Which of 10 crystals that contain platinum has a density of 10.93 g/cm³, within 0.30 g/cm³? The density is calculated with LDA in VASP 6.6.1, one candidate at a time. For all candidates, the mean atomic mass is known in advance:

| candidate | mean atomic mass (u) |
|---|---|
| FePt (P4/mmm) | 125.5 |
| Ti3Pt (Pm-3n) | 84.7 |
| PtS2 (I4_1/amd) | 86.4 |
| V3Pt (Cu3Au type) | 87.0 |
| PtSb (rock salt) | 158.4 |
| PtBi (NiAs type) | 202.0 |
| SrPtAs (P6_3/mmc) | 119.2 |
| Pt2SeS (P6/mmm) | 125.3 |
| PtIr (R-3m) | 193.7 |
| PtSb2 (Pa-3) | 146.2 |

For crystals that contain platinum, earlier results indicate that the density is mostly higher where the mean atomic mass is higher. The choice of candidates follows this.

The first candidate is Ti3Pt, with a density of 9.36 g/cm³.

The result falls short of the target. The next candidate therefore has a higher mean atomic mass: V3Pt (87.0 u), which gives 10.91 g/cm³.

The target of 10.93 g/cm³ is met by V3Pt, with 10.91 g/cm³. The search took two runs.